**A search among crystals of four elements for a crystal with a given extinction coefficient at 589 nm**

This protocol describes a search through 12 crystals of four elements for an extinction coefficient at 589 nm of 0.352, within 0.070. The candidates are calculated one by one with VASP at the r2SCAN level. Earlier calculations already give the minimum direct gap for every candidate. These values are collected in the following table.

| candidate | structure | minimum direct gap (eV) |
|---|---|---|
| CdCu2SiTe4 | Ama2 | 0.538 |
| La2ScAlO6 | R-3 | 4.953 |
| MgGe2SeS2 | I4/mmm | 0.684 |
| ScAg2AsS4 | P2/m | 0.906 |
| Li8GeSnO8 | Amm2 | 3.938 |
| ZnBeSi2As4 | I-42m | 0.968 |
| BaHfAs2O8 | P-3m1 | 4.679 |
| CuSiBiS | R3m | 0.723 |
| BaSrAs2O6 | Cm | 2.206 |
| CdCu2GeSe4 | I-42m | 0.154 |
| LaScAl2O6 | P-3m1 | 4.266 |
| AlGa4In3N8 | Pm | 1.146 |

The choice is guided by earlier results for crystals of four elements. In those, crystals with a larger minimum direct gap mostly show a lower extinction coefficient at 589 nm. The first calculation, for CuSiBiS, gives 1.175. Since we are above the target, we move to a larger minimum direct gap. Li8GeSnO8, at 3.938 eV, gives 0.000. We are below the target and go to a smaller minimum direct gap: the calculation for BaSrAs2O6, with a minimum direct gap of 2.206 eV, yields 0.009. That is too low, so a crystal with a smaller minimum direct gap is next: AlGa4In3N8, with a minimum direct gap of 1.146 eV. It gives 0.259. The value falls short of the target. A candidate with a smaller minimum direct gap is ScAg2AsS4 (0.906 eV), and its result is 1.716. The result is above the target. We therefore choose a candidate with a larger minimum direct gap, namely ZnBeSi2As4 (0.968 eV), and obtain 0.330. This value matches the target of 0.352, so the crystal is the one sought, and we stop here.